We search 14 crystals that contain gallium for a band gap of 4.5 eV, allowing 0.1 eV. The candidates are calculated one after another with SCAN, using VASP 6.6.1. The geometry of each crystal was taken from a previous relaxation with PBEsol. Each candidate's mean atomic mass is already available, as the table shows.

| candidate | structure | mean atomic mass (u) |
|---|---|---|
| Ga5SbAs2P2 | I-4m2 | 68.22 |
| AlGa3Sb4 | R3m | 90.40 |
| Sc2AlGaO6 | Cm | 28.26 |
| ScGaCu2O4 | P312 | 38.22 |
| AlGaHg2O4 | P-3m1 | 70.24 |
| GaAgSO | R3m | 56.41 |
| Al2Ga4As3P3 | Pm | 54.21 |
| ScNbGa2 | Pmmm | 69.33 |
| Ga2Cd3Pt3 | Pmm2 | 132.74 |
| Al4GaSb3P2 | R3m | 60.49 |
| Ga2PN | Ima2 | 46.11 |
| GaAs | zinc blende | 72.32 |
| Y4GaN5 | R3m | 49.54 |
| GaInN2 | Cm | 53.14 |

The choice is guided by earlier results for crystals that contain gallium, in which a higher mean atomic mass mostly comes with a smaller band gap.

The search starts with ScGaCu2O4, which gives 1.9 eV. The result is below the target. We therefore turn to a crystal with a lower mean atomic mass, namely Sc2AlGaO6 (28.26 u), and obtain 4.5 eV. Its value matches the target of 4.5 eV within the tolerance, and the search stops after two runs.